Selecting from crystals of space group Pm-3m that contain hydrogen by Young's modulus

The question here is which of the 13 crystals of space group Pm-3m that contain hydrogen comes to a Young's modulus of 36 GPa, to within 7 GPa. Calculations are done one candidate at a time, with PBEsol in VASP.

The candidates and their mean nearest-neighbour distances, as obtained in earlier calculations, are as follows:

\begin{tabular}{lr}
\hline
candidate & mean nearest-neighbour distance (Å) \\
\hline
Mg3PH3 & 2.394 \\
Na4HI3 & 3.120 \\
K4H3Cl & 2.948 \\
Ti3NbH8 & 1.905 \\
Rb3KH4 & 2.928 \\
RbK3H4 & 2.849 \\
TiNb3H8 & 1.917 \\
LiNi3H4 & 1.829 \\
K4H3Br & 3.031 \\
K4HI3 & 3.434 \\
KNa3H4 & 2.528 \\
Li4HI3 & 2.851 \\
CsK3H4 & 2.919 \\
\hline
\end{tabular}

Earlier results for crystals of space group Pm-3m that contain hydrogen show that those with a larger mean nearest-neighbour distance mostly have a lower Young's modulus, and this guided the choice of candidates. A first calculation for Na4HI3 returns 24 GPa. As the result falls short of the target, the next candidate has a smaller mean nearest-neighbour distance. K4H3Br (3.031 Å) yields 24 GPa. Too low. Moving to a smaller mean nearest-neighbour distance, the search takes K4H3Cl, at 2.948 Å, which returns 26 GPa. With the result too low, the next choice is Li4HI3, which has a smaller mean nearest-neighbour distance (2.851 Å). The calculation gives 39 GPa. That matches 36 GPa closely enough, so the search stops after four runs.